**A search of crystals that contain indium for a given band gap**

Exercise: which of 11 crystals that contain indium has a band gap of 2.35 eV, within 0.10 eV? The band gap is calculated one candidate at a time with HSE06 in VASP. The crystal structures were relaxed beforehand with LDA. For all candidates, the mean atomic mass is available beforehand:

| candidate | mean atomic mass (u) |
|---|---|
| Sc2AlInN4 (Pmm2) | 35.97 |
| InBAs2 (R3m) | 68.87 |
| GaInS3 (R3c) | 56.14 |
| ScInN2 (P4/mmm) | 46.95 |
| Cs2In2Br3F3 (R3m) | 79.22 |
| YSc2InO6 (R3) | 38.96 |
| Sc2Al6Ga3InP12 (P1) | 39.48 |
| In2CS (P3m1) | 68.43 |
| GaInP2 (P-4m2) | 61.62 |
| Sc2InN3 (P-3m1) | 41.13 |
| InCuTe2 (I-42d) | 108.39 |

In earlier results for crystals that contain indium, crystals with a higher mean atomic mass mostly have a smaller band gap. This rule, which applies to crystals that contain indium, directs the search.

The first candidate is InBAs2. Its band gap comes out as 0.00 eV.

The result is below target, so a lower mean atomic mass is called for. Sc2AlInN4 has 35.97 u and comes out at 2.41 eV.

The result meets the target of 2.35 eV, so this is the crystal that was looked for.